# Setting the band gap of KTaO3 (cubic perovskite) by shear strain between [001] and [110]

For KTaO3 (cubic perovskite), we look for the shear strain between [001] and [110] that brings the band gap to 4.30 eV, to within 0.01 eV, using GLLB-SC calculations in GPAW. Structure relaxation was done separately, with r2SCAN, ahead of the calculations reported here. Runs can be done only at 0, +1.8, +3.6 and +5.4 %, and at no other settings.

We start at +1.8 %, which gives 4.40 eV. This is too high, and the right direction is not yet known. At 0 %, the second run gives 4.44 eV. A straight line through the last two runs reaches the target at about +6.3 %. The nearest available setting is +5.4 %, which gives 4.30 eV. This is close enough to 4.30 eV, and the search ends.